For Si (I4_1/amd), the strain along [110] under uniaxial stress was sought at which the minimum optical phonon frequency equalled 131.97 cm⁻¹ to within 0.60 cm⁻¹. The runs used PBEsol in Quantum ESPRESSO 7.5. Calculations could be carried out only at -2.4, -1.2, 0, +1.2 and +2.4 %.

Starting at -2.4 %, the calculated value was 133.69 cm⁻¹. A value that was too high came from the first run, which had used the setting at the end of the range. The search therefore continued with -1.2 % on the only side left, and this run gave 132.12 cm⁻¹. This value was accepted as within the tolerance, which ended the search.